Among 12 crystals of space group Immm, a crystal with a volume per atom of 13.968 Å³ within 0.400 Å³ is sought. The candidates are calculated one after another with PBE in VASP.

The table below lists the known mean atomic mass of each candidate.

| candidate | mean atomic mass (u) |
|---|---|
| HfW3O8 | 72 |
| Sr2MnO3 | 46 |
| Tm3Fe4Ge4 | 93 |
| Ti2MoN3 | 39 |
| ZrNbGe2 | 82 |
| Y2InN3 | 56 |
| ErV2Fe10 | 64 |
| Sm3Fe4Si4 | 72 |
| Co2PdSi6 | 44 |
| Dy6Ni2Sn | 135 |
| Er3Mn4Al4 | 75 |
| Ge7Se5S2 | 69 |

In earlier results for crystals of space group Immm, crystals with a higher mean atomic mass were mostly found to have a larger volume per atom, and this was taken into account in choosing the next candidate. The search is begun with Ge7Se5S2, giving 21.955 Å³. The result lies above the target. Accordingly, Co2PdSi6, whose mean atomic mass of 44 u is lower, is calculated next and gives 13.877 Å³. This crystal meets the target within the tolerance and is thus the one being looked for.